Matching a wanted surface energy within a set of films that contain indium

This search looks among 13 films that contain indium for one with a surface energy of 0.729 J/m², within 0.020 J/m². Candidates are calculated one by one with PBEsol in VASP. Earlier calculations report the mean nearest-neighbour distance for all candidates. The values are collected in the following table.

| candidate | crystal structure | film | mean nearest-neighbour distance (Å) |
|---|---|---|---|
| GaIn2P3(11-20) | P3m1 | 6.1 Å | 2.4310 |
| InAgSn(11-20) | P3m1 | 8.4 Å | 2.8317 |
| GaIn2AsP2(010) | Imm2 | 12.3 Å | 2.4366 |
| ScInN2(100) | C2/m | 13.7 Å | 2.2330 |
| InAu2Sn(100) | Pmn2_1 | 8.1 Å | 2.7881 |
| InCuAg2(11-20) | P3m1 | 8.9 Å | 2.6093 |
| InN(001) | rock salt | 4.7 Å | 2.2948 |
| GaInP2(11-20) | P3m1 | 4.0 Å | 2.3387 |
| InAlSb2(11-20) | P3m1 | 11.2 Å | 2.6991 |
| AlIn2Sb2As(010) | Imm2 | 6.6 Å | 2.6647 |
| GaIn3Bi4(001) | I-42m | 4.9 Å | 2.9765 |
| InSn(100) | C2/m | 10.8 Å | 3.2265 |
| In5Sb3AsP(11-20) | R3m | 8.9 Å | 2.6742 |

For films that contain indium, earlier results link the mean nearest-neighbour distance and the surface energy. A larger mean nearest-neighbour distance mostly means a lower surface energy. The choice of candidates follows this rule.

1. The search begins with InAu2Sn(100). Its surface energy is 0.611 J/m².
2. This is under the target. Next is InCuAg2(11-20), with a smaller mean nearest-neighbour distance of 2.6093 Å. The result is 0.686 J/m².
3. A linear estimate from the last two results gives a mean nearest-neighbour distance of about 2.5068 Å. The closest remaining candidate is GaIn2AsP2(010), at 2.4366 Å. It gives 0.708 J/m².
4. Joining the last two results by a straight line points to a mean nearest-neighbour distance near 2.2717 Å. InN(001) is nearest among those left, with 2.2948 Å, and gives 0.914 J/m².
5. The last two results, on a straight line, put the target near 2.4221 Å in mean nearest-neighbour distance. The nearest remaining candidate, GaIn2P3(11-20) (2.4310 Å), gives 0.735 J/m².

This crystal is the one we looked for. The search ends here.